## The biaxial strain in the (001) plane at which Co2NiSi6 (I4/mmm) reaches a set mean nearest-neighbour distance

The task is to find the biaxial strain in the (001) plane at which the mean nearest-neighbour distance of Co2NiSi6 (I4/mmm) reaches 2.3087 Å, within 0.0010 Å. Calculations with PBEsol in VASP answer this. Calculations are available only at -2, -1, 0, +1 and +2 %.

Run 1 is at 0 % and gives 2.2932 Å. A result that is too low calls for a change of setting. The change is chosen because stretching a crystal usually moves its atoms apart. +1 % is taken next. It yields 2.3003 Å. A linear estimate from the last two runs puts the target near +2.2 %. The closest setting that can be used is +2 %. The run there gives 2.3086 Å. The tolerance is met. The search took three runs in total.